### Search over pressure for a chosen density of MoTeO6 (P4/mmm)

This section searches for the pressure at which MoTeO6 (P4/mmm) has a density of 4.95 g/cm³, within 0.02 g/cm³. The runs use PBE in VASP. The data set covers 0, 5, 10 and 20 GPa and no intermediate settings.

A first calculation at 0 GPa yields 4.79 g/cm³. The value so far is too low. Since pressure raises the density, the next run uses 10 GPa, which gives 5.02 g/cm³. By a linear estimate from the last two runs, the target lies at about 7.0 GPa. Running at 5 GPa, the nearest available setting, gives 4.91 g/cm³. Although the target of 4.95 g/cm³ lies between the results for 5 GPa and 10 GPa, no available setting reaches it within the tolerance. These two settings are neighbours. The closest result belongs to 5 GPa, at 4.91 g/cm³, and interpolating linearly gives about 6.8 GPa for the target.